At which strain along the line at right angles to a shortest lattice vector under uniaxial stress does the minimum direct gap of ZrPtSn2Se4S4 (single layer) reach 1.88 eV, within 0.01 eV? Calculations with PBE0@PBE in GPAW answer the question. The geometries come from an earlier relaxation with r2SCAN. Calculations are available only at 0, +0.75, +1.5 and +3 %.

The calculation at 0 %, the first in the series, gives 1.91 eV. The search began at the end of the range of settings, where the result came out too high. This leaves settings on one side only. With +0.75 % the calculation gives 1.86 eV. Neither 0 % nor +0.75 % gives a result within the tolerance, even though they are neighbours and the target of 1.88 eV lies between their results. The closer one is +0.75 %, at 1.86 eV. A straight-line estimate puts the target at about +0.45 %.